We search 13 crystals of space group P3m1 for one with an effective electron mass of 0.644 mₑ to within 0.020 mₑ, running LDA calculations in CP2K one candidate at a time.

Here is the band gap of each candidate, as found in earlier calculations.

| candidate | band gap (eV) |
|---|---|
| Si3PbC4 | 0.8 |
| Mg4TeSeS2 | 1.1 |
| MgCdHgS3 | 0.6 |
| ScIn2BN4 | 0.8 |
| LaYO3 | 3.9 |
| Zn3Se2S | 1.3 |
| Al3Sb2As | 0.5 |
| InB2PN2 | 0.5 |
| Ga6In2TeSe7 | 0.4 |
| Al2BP3 | 0.9 |
| Al2GaAsP2 | 1.3 |
| AlInB2N4 | 0.9 |
| Al5BPN5 | 1.6 |

We let earlier results for crystals of space group P3m1 guide the choice. In those, the ones with a larger band gap mostly have a larger effective electron mass.

For Al2BP3, the first candidate, we obtain 0.331 mₑ.

With the result below the target, the next choice is Al5BPN5, which has a larger band gap of 1.6 eV. Its result is 0.648 mₑ.

That lies close enough to 0.644 mₑ, so this is the crystal the search was meant to find.